**Matching a mean nearest-neighbour distance specification within crystals of space group C2/m**

To find which of 12 crystals of space group C2/m reaches a mean nearest-neighbour distance of 2.661 Å (within 0.030 Å), candidates were run one by one with PBE in GPAW 26.7.0. For guidance, the table gives the already known mean atomic mass of every candidate.

| candidate | mean atomic mass (u) |
|---|---|
| TaMoAs3 | 100.3 |
| LaTaFe4Si4 | 65.6 |
| Al2S3 | 30.0 |
| Fe7Ni | 56.2 |
| Pb6Se5S | 139.2 |
| Zr5HfN6 | 59.9 |
| V2Mn2O7 | 29.4 |
| Sc2AlInN4 | 36.0 |
| LaZrFe4Si4 | 56.6 |
| AlRh | 64.9 |
| Sr2TiSnO6 | 43.8 |
| AlCo2CuO4 | 34.0 |

Within crystals of space group C2/m, the mean atomic mass and the mean nearest-neighbour distance have tended to rise together: those with a higher mean atomic mass mostly have a larger mean nearest-neighbour distance. This informs the choice.

Starting with V2Mn2O7 gives a mean nearest-neighbour distance of 1.812 Å. Next, Pb6Se5S, picked for its higher mean atomic mass of 139.2 u because the last value was too low. It returns 3.054 Å. The next choice follows a straight line through the last two results, which reaches the target at a mean atomic mass near 104.5 u. Nearest remaining is TaMoAs3 (100.3 u), with 2.561 Å. After three runs, the search ends without a candidate. The guiding rule and the data collected place the required mean atomic mass between 100.3 u and 139.2 u, and no remaining untried candidate lies there. Closest result: TaMoAs3, with 2.561 Å.